From 11 crystals that contain nickel, a crystal is to be identified whose formation energy is 0.1902 eV/atom, within 0.0300 eV/atom. The formation energy is obtained one candidate at a time from optB88-vdW calculations in SIESTA.

For each candidate, the mean nearest-neighbour distance has already been calculated. The values are as follows.

```
candidate    structure  mean nearest-neighbour distance (Å)
Ni2SnBi          P-3m1                                2.610
AlNiPtIr           R3m                                2.491
TiZnNi2           Pmmm                                2.537
NiW3        Cu3Au type                                2.758
NiMo3       Cu3Au type                                2.739
NiIrGe          Pmn2_1                                2.463
Ni2Pd4Ge3         Amm2                                2.471
Ni2SCl2O          Pmm2                                2.158
TaGaNi3Cu3        Pmmm                                2.526
Ni3RuSi8         Pm-3m                                2.389
ZrHfNi4Si4        Cmmm                                2.401
```

The choice is guided by earlier results for crystals that contain nickel: where the mean nearest-neighbour distance is larger, the formation energy is mostly higher as well.

The first candidate is TiZnNi2, whose formation energy comes out as -0.4237 eV/atom. The value is too low. Taking NiW3 next, whose mean nearest-neighbour distance is 2.758 Å and thus larger, gives 0.1758 eV/atom. The result matches the target of 0.1902 eV/atom within the tolerance, so this crystal is the one looked for, found after two runs.